### Tuning the change in volume per atom of Cr (bcc) through the pressure

We look for the pressure that brings the change in volume per atom of Cr (bcc) to -2.018 %, with a tolerance of 0.100 %. The calculations use PBEsol as implemented in VASP 6.6.1. Runs are only possible at the following settings: 2, 4, 6 and 8 GPa.

Our first run is at 8 GPa and gives -2.639 %.

With the first run already at an end of the range and its value too low, there was just one direction left to go. Moving that way to 6 GPa gave -2.013 %.

The result falls within the tolerance, which completes the search in two runs.

If we interpolate between the runs, the point where the result equals -2.018 % lies near 6.02 GPa.